# Worked example: choosing among crystals that contain gallium by elastic constant C12

Using PBE calculations in the unnamed code, one crystal at a time, we look among 11 crystals that contain gallium for an elastic constant C12 of 153.75 GPa, within 5.00 GPa.

The formation energy of every candidate is already known from earlier calculations, and the values are collected in the following table.

| candidate | structure | formation energy (eV/atom) |
|---|---|---|
| GaCd3C | Pm-3m | 0.727 |
| AlGaInAs3 | P3m1 | -0.335 |
| AlGaTeO6 | P-42_1m | -1.761 |
| Ga2PN | P3m1 | -0.173 |
| ScAl3Ga2N6 | P3m1 | -1.058 |
| GaIn2SbAs2 | P-3m1 | -0.005 |
| Ga3InO6 | R3 | -1.705 |
| Sc2GaN3 | P3m1 | -1.209 |
| GaInSb2 | P-4m2 | -0.127 |
| ScAl2GaO6 | R3 | -2.771 |
| Al2GaIn2P5 | R3m | -0.406 |

Earlier results for crystals that contain gallium show that formation energy and elastic constant C12 mostly move in opposite directions, so that a higher formation energy tends to go with a smaller value of elastic constant C12. We use this to guide the choice among the candidates.

We start with GaCd3C, for which the calculation gives 50.81 GPa. This is too low, so we turn to a crystal with a lower formation energy: Sc2GaN3, whose formation energy is -1.209 eV/atom. It gives 116.68 GPa. That falls short, so we pick a candidate with a lower formation energy, namely Ga3InO6 (-1.705 eV/atom), which yields 152.54 GPa. We have therefore found the crystal we were looking for, after three runs in total.